Problem: at which strain along [11-20] under uniaxial stress does the volume per atom of SnPbSe2 (R-3m) reach 29.18 Å³, to within 0.01 Å³? This is answered by calculations with PET-OMat-S in UPET 0.3.1. The runs are restricted to 0, +1.2, +2.4 and +3.6 %, and no other settings are available.

Starting at 0 %, the calculation gives 28.89 Å³. The current result is too low. Given that stretching a crystal usually gives it more volume, +1.2 % is the sensible next choice, and it yields 28.99 Å³. A straight line through the last two runs reaches the target at about +3.5 %. The nearest available setting is +3.6 %, which gives 29.18 Å³. This is within the tolerance of the target, so the search ends here.